The question is which of 11 crystals that contain zinc has a maximum lasting d-shell moment of 3.31 μB, within 0.10 μB. It is answered by calculating the maximum lasting d-shell moment of the candidates one by one, with PBEsol+DMFT in w2dynamics 1.1.5 on the bands of Quantum ESPRESSO 7.5. The crystal structures used here had been relaxed beforehand with a different method, PBEsol. DMFT describes the paramagnet at 600 K. From earlier calculations, the maximum instantaneous d-shell moment is already available for every candidate. These values are shown below.

| candidate | max. instantaneous moment of a d shell (μB) |
|---|---|
| TiZnN2 (I-42d) | 1.34 |
| VZnO3 (Cmcm) | 1.59 |
| Zn3CuS4 (P-43m) | 0.46 |
| TiZnGaIr (F-43m) | 1.61 |
| ZnFeCo2 (Heusler) | 2.68 |
| ZnCuO2 (P4/mmm) | 0.96 |
| ZnFe2Co4Si (P4/nmm) | 2.72 |
| TiZnO3 (R-3) | 1.17 |
| MnZn4Sn (R3m) | 3.45 |
| ZnMoO3 (R-3) | 1.72 |
| Mn3Zn12Fe (Im-3m) | 2.69 |

The choice of candidates can be guided by earlier results for crystals that contain zinc. In those, the maximum lasting d-shell moment was mostly larger when the maximum instantaneous d-shell moment was larger. The search is started with TiZnO3. Its maximum lasting d-shell moment comes out as 0.00 μB. The value is too low. The next candidate is therefore MnZn4Sn, whose maximum instantaneous d-shell moment of 3.45 μB is larger, and 3.29 μB is found for it. The crystal that was sought has thus been found.